Here we search for the biaxial strain in its plane at which the minimum direct gap of AlI3 (single layer) equals 2.55 eV to within 0.01 eV, using WC in FLEUR. The geometries come from an earlier relaxation with r2SCAN. Calculations are only available at the following settings: 0, +1, +2 and +3 %.

The starting point is 0 %, with a result of 2.47 eV.
A first run at the outermost setting gave a value that was too low. The only way to go from there is toward the other end, so we tried +2 % next and got 2.55 eV.
That falls within the tolerance, which finishes the search after two runs.